The question is at which pressure the density of Ba2ZrTiO6 (P4/mmm) reaches 6.375 g/cm³, within 0.030 g/cm³. I answered it with PET-OMat-S+D3(BJ) calculations in UPET. The only settings I can do runs at are 0, 4, 8 and 16 GPa.

I started at 0 GPa and got 6.098 g/cm³. So far the value is too low. We know that pressure raises the density, so the next setting I tried was 8 GPa. It gave 6.381 g/cm³. That falls inside the tolerance, and the search took two runs in total. An interpolation between the runs puts the exact value of 6.375 g/cm³ at about 7.83 GPa.